## Identifying a crystal of specified minimum direct gap among crystals that contain copper

Among 11 crystals that contain copper, one with a minimum direct gap within 0.1 eV of 1.7 eV is sought. Calculations are performed with PBE+U in VASP for a single candidate at a time. Structural relaxation was carried out beforehand with a different method, PBEsol.

The following table gives the known mean atomic mass for every candidate.

| candidate | structure | mean atomic mass (u) |
|---|---|---|
| Cu6MoSnS8 | Pm | 53.28 |
| InCuSe2 | I-42d | 84.08 |
| GaInCu2O4 | P-3m1 | 46.95 |
| Cs2AlCuCl6 | Fm-3m | 56.90 |
| ScGa2Cu3O6 | C2/m | 39.25 |
| Cu2Ag3Cl5 | C2/m | 62.80 |
| MgCu2SnTe4 | I-4 | 97.56 |
| ScAl2Cu3O6 | C2/m | 32.13 |
| CuCl | I4_1/amd | 49.50 |
| Cs2InCuCl6 | Fm-3m | 65.69 |
| Cs2YCuCl6 | Fm-3m | 63.10 |

In earlier results for crystals that contain copper, the crystals with a higher mean atomic mass mostly have a smaller minimum direct gap. The search makes use of this.

1. Cu6MoSnS8 is calculated first. Its minimum direct gap is 0.7 eV.
2. This is too low, so a crystal with a lower mean atomic mass is taken next. The choice is ScGa2Cu3O6, with a mean atomic mass of 39.25 u, and it gives 1.7 eV.

This result matches the target within the tolerance, so the crystal is the one being looked for. The search required two runs.